Search over pressure for a given band gap of MoSeS (R3m)

For MoSeS (R3m), the band gap depends on the pressure. Runs with PBE+D3(BJ) in VASP find the pressure that gives 0.438 eV, within 0.010 eV. The available settings are 0, 1, 2, 3 and 4 GPa. No other setting can be run.

At 0 GPa, the first run gives 0.672 eV. The value from the first run is too high. That run used an extreme setting, so only one direction is left. We take 1 GPa next. The result is 0.601 eV.

Drawing a straight line through the last two results points to about 3.3 GPa. The next run is at 3 GPa, the nearest possible. It gives 0.489 eV. The last two runs define a straight line. It meets the target near 3.9 GPa. The closest setting is 4 GPa, which gives 0.441 eV. This matches 0.438 eV within the tolerance. The search stops after four runs.